Which crystal fits? A target isotopically pure lattice thermal conductivity at 300 K among crystals of space group R3m that contain arsenic

This search covers 12 crystals of space group R3m that contain arsenic. The goal is an isotopically pure lattice thermal conductivity at 300 K of 10.6 W/(m K), within 0.8 W/(m K). Candidates are calculated one at a time with PET-MAD-S 1.6 in UPET 0.3.1.

Previous calculations provide the transverse speed of sound for all candidates. They are listed in the following table.

```
candidate   transverse speed of sound (km/s)
B5SbAsP3                                 5.5
AlGa4As2P3                               3.2
Al3GaInAs5                               2.9
In5As3P2                                 2.2
In5SbAsP3                                2.3
GaIn6As7                                 2.2
Al5SbAsP3                                3.6
In7Sb6As                                 2.0
CuGeAsS                                  2.6
Al7Sb2As4P                               3.1
Ga5SbAsP3                                3.0
CuGeAsSe                                 2.4
```

For crystals of space group R3m that contain arsenic, earlier results link two properties. A higher transverse speed of sound mostly comes with a higher isotopically pure lattice thermal conductivity at 300 K. We pick candidates with this in mind.

The first calculation is for AlGa4As2P3. It gives 29.2 W/(m K). Too high. We move to a lower transverse speed of sound and choose Al3GaInAs5 (2.9 km/s). The result is 24.3 W/(m K). We are above the target. Next is CuGeAsS, with a lower transverse speed of sound of 2.6 km/s. Its result is 10.1 W/(m K). The result is close enough to the target. This crystal is the answer.